**Finding the biaxial strain in the (11-20) plane that gives SrTiO3 (R3m) a target volume per atom**

At which biaxial strain in the (11-20) plane does the volume per atom of SrTiO3 (R3m) reach 12.620 Å³, within 0.020 Å³? I answer this with PBE calculations in VASP. Only the settings 0, +0.75, +1.5 and +2.25 % can be calculated here.

I start at 0 %, which gives 12.337 Å³.

So far the result is too low, and stretching a crystal usually gives it more volume. I therefore tried +0.75 % next and got 12.476 Å³.

The last two runs, joined by a straight line, point to about +1.53 %. I take +1.5 % as the nearest setting and obtain 12.612 Å³.

This falls within the tolerance, so I ended the search.